**Finding the right band gap among crystals of space group P-3m1**

Among 10 crystals of space group P-3m1, one was sought with a band gap of 3.93 eV, within 0.10 eV. The optB88-vdW calculations, run in SIESTA, took one candidate at a time. Earlier calculations had already given the formation energy of each candidate, as listed below.

<table>
<tr><th>candidate</th><th>formation energy (eV/atom)</th></tr>
<tr><td>Ba3Hf2TiO9</td><td>-3.71</td></tr>
<tr><td>Al2InN3</td><td>-0.94</td></tr>
<tr><td>WMo3N4</td><td>-0.73</td></tr>
<tr><td>TaPtSe4</td><td>-0.54</td></tr>
<tr><td>YScAl2O6</td><td>-3.59</td></tr>
<tr><td>Ga2Ge2Se5</td><td>-0.40</td></tr>
<tr><td>SnSiO4</td><td>-1.70</td></tr>
<tr><td>TaMo3N4</td><td>-0.92</td></tr>
<tr><td>Ga2Ge2Te5</td><td>-0.17</td></tr>
<tr><td>GeSb4Te7</td><td>-0.14</td></tr>
</table>

Among crystals of space group P-3m1, a higher formation energy had mostly gone together with a smaller band gap in earlier results. The search made use of this. Al2InN3 was calculated first. Its band gap came to 2.10 eV. Since the value was below the target, YScAl2O6 was tried next, with a lower formation energy of -3.59 eV/atom. The result was 3.93 eV. With that result, the search had found its crystal after two runs.